**Screening of films with (110) faces for a specified work function**

The aim was to find, among 11 films with (110) faces, a crystal whose work function equals 4.248 eV to within 0.060 eV. Each candidate was calculated in turn using vdW-DF-C09 in SIESTA.

Prior calculations have established the mean nearest-neighbour distance of all the candidates, and we summarise them as follows.

```
candidate        crystal structure                    film  mean nearest-neighbour distance (Å)
TiTaAl2Ag4(110)                  –  8 Å, Ta at the surface                               2.6914
Co5Mo4Si6(110)                   –  9 Å, Mo at the surface                               2.3099
MoSi2(110)                  I4/mmm                   9.0 Å                               2.5490
Ga4Ni3(110)                   C2/m                  10.9 Å                               2.3924
Li4Cd2CuAg(110)                  –  9 Å, Cu at the surface                               2.6420
Li4Cd2AgHg(110)                  –  9 Å, Hg at the surface                               2.8090
TiAl2Ag4W(110)                   –   8 Å, W at the surface                               2.6873
InNi2Sn(110)               Heusler                   9.0 Å                               2.6484
Li2CdAg(110)                     –  9 Å, Ag at the surface                               2.7584
CoSi2(110)                       –  9 Å, Si at the surface                               2.3060
LiBi(110)                   P4/mmm                  21.3 Å                               3.1203
```

Among films with (110) faces, earlier results show that a larger mean nearest-neighbour distance generally goes with a smaller work function. This trend guided the choice of candidates. LiBi(110) was calculated first, with a work function of 3.651 eV. With the result below the target, the search moved to Li4Cd2AgHg(110), whose mean nearest-neighbour distance is smaller at 2.8090 Å, and obtained 3.290 eV. The calculation for Li4Cd2AgHg(110) moved the result in the wrong direction, showing that other factors besides the mean nearest-neighbour distance play a part. The search went on. With the result below the target, the search moved to Ga4Ni3(110), whose mean nearest-neighbour distance is smaller at 2.3924 Å, and obtained 4.222 eV. This crystal thus satisfies the target of 4.248 eV and concludes the search.